The question is which strain along [110] under uniaxial stress brings the density of K2TaSbO6 (P4/mmm) to 6.221 g/cm³ within 0.005 g/cm³. It is answered by runs with r2SCAN in VASP 6.6.1. Results can be obtained at 0, +1, +2 and +3 % only.

At 0 %, the first calculation gives 6.285 g/cm³. So far the value is too high. It is known that stretching a crystal usually lowers its density. This points to +2 % as the next setting. The result is 6.219 g/cm³. This lies within the tolerance. The search ends after two runs.